# Finding the pressure that gives SiC (wurtzite) a target mean nearest-neighbour distance

Here we search for the pressure that brings the mean nearest-neighbour distance of SiC (wurtzite) to 1.871 Å within 0.003 Å, using PET-MAD-S 1.6 in UPET. Keep in mind that runs are possible only at 0, 5, 10, 15 and 20 GPa.

The starting run at 15 GPa comes out at 1.846 Å. So far the result is too low. We know that pressure usually brings the atoms closer together, and this tells us which side to move to. The next setting is 10 GPa, and it gives 1.858 Å. Drawing a straight line through the last two points, we expect the target at about 4.6 GPa. At 5 GPa, the nearest setting we can use, the result is 1.871 Å. This matches the target of 1.871 Å within the tolerance, so the search stops after three runs.